Among 9 crystals that contain silicon, we look for a formation energy of −0.56 eV/atom, within 0.10 eV/atom. Calculations with PBEsol in Quantum ESPRESSO 7.5 test the candidates one after another.

Below is the volume per atom of each candidate, taken from earlier calculations.

| candidate | volume per atom (Å³) |
|---|---|
| ZrSiGeC (P3m1) | 18.1 |
| HfMoSi4 (P4/mmm) | 14.5 |
| HfTiSiSnO8 (I-4m2) | 11.3 |
| SiGe9 (I-4m2) | 22.5 |
| SiO2 (rutile) | 7.9 |
| MgCu2SiSe3S (Cm) | 20.6 |
| TiW2Si5Ge (I4mm) | 13.7 |
| MgMn2Ni4Si (R-3m) | 11.7 |
| Si5Ge3PbC3 (P3m1) | 15.5 |

We can use a trend here. Earlier results for crystals that contain silicon show that the formation energy is mostly higher where the volume per atom is larger. This points to the next candidate.

We start with HfTiSiSnO8. The result is −2.63 eV/atom. This falls short. A larger volume per atom should help, so MgCu2SiSe3S is tried. Its volume per atom is 20.6 Å³, its result −0.57 eV/atom. Close enough. This is the crystal with a result near −0.56 eV/atom, and no more candidates are needed.